### The maximum zone-centre phonon frequency without LO shift of TaMo (CsCl type) as a function of shear strain between [001] and [110]: locating the target

We want the shear strain between [001] and [110] at which the maximum zone-centre phonon frequency without LO shift of TaMo (CsCl type) comes to 234.5 cm⁻¹, give or take 0.5 cm⁻¹, and we are finding it with PBEsol in VASP. We can carry out the calculations at 0, +1.8, +3.6 and +5.4 %, and at no other settings.

At 0 %, the starting point, the result is 229.2 cm⁻¹. A value that is too low from the very end of the range narrows things down to one side. Our next run therefore used +3.6 %, and it returned 234.8 cm⁻¹. This meets the target of 234.5 cm⁻¹ within the tolerance, and the search is finished.